We want to find the biaxial strain in the (001) plane at which Nb3Al (Pm-3n) has a volume per atom of 17.35 Å³, to within 0.02 Å³, using CHGNet 0.3.0 calculations in the chgnet package. Calculations are available only at the following settings: -3, -2, -1 and 0 %.

A first calculation at -1 % yields 17.51 Å³. The value so far is too high. Since stretching a crystal usually gives it more volume, the next setting to try is -2 %, which gives 17.35 Å³. This is close enough to 17.35 Å³ to end the search, which took two runs in total.